To find a crystal among 14 crystals of space group Immm with a net spin moment per atom of 0.551 μB to within 0.030 μB, sequential PBEsol calculations were carried out in VASP. The mean nearest-neighbour distance of each candidate, known from earlier calculations, is listed below.

| candidate | mean nearest-neighbour distance (Å) |
|---|---|
| Fe2MoB4 | 1.9313 |
| Zr2Ti2CrN5 | 2.1334 |
| Nb2VN3 | 2.1157 |
| Ni6Pd | 2.4329 |
| WMoSi2O8 | 1.8137 |
| CrGaF5 | 1.8958 |
| Ni4Rh | 2.4418 |
| EuZnGe | 2.6984 |
| AlCo2Ir | 2.4680 |
| Mn3P4 | 2.3618 |
| Co2Ni5 | 2.4333 |
| Mn3Fe6SiGe2 | 2.3948 |
| Cr3CN2 | 1.9883 |
| HfTiV2O8 | 1.9393 |

Candidates were chosen according to earlier findings for crystals of space group Immm, in which a larger mean nearest-neighbour distance mostly accompanied a larger net spin moment per atom.

1. We began with Fe2MoB4, which gave 0.195 μB.
2. The value lay below the target, and the search moved to a larger mean nearest-neighbour distance. The candidate Nb2VN3, with a mean nearest-neighbour distance of 2.1157 Å, gave 0.143 μB.
3. Against the expected tendency, Nb2VN3 gave a value further from the target. The mean nearest-neighbour distance was therefore not the only factor, and the search went on. Since the value fell short of the target, the next candidate was chosen with a larger mean nearest-neighbour distance. The calculation for Mn3P4 (2.3618 Å) yielded 0.557 μB.

This crystal was therefore identified as the one sought, and the search ended after three runs.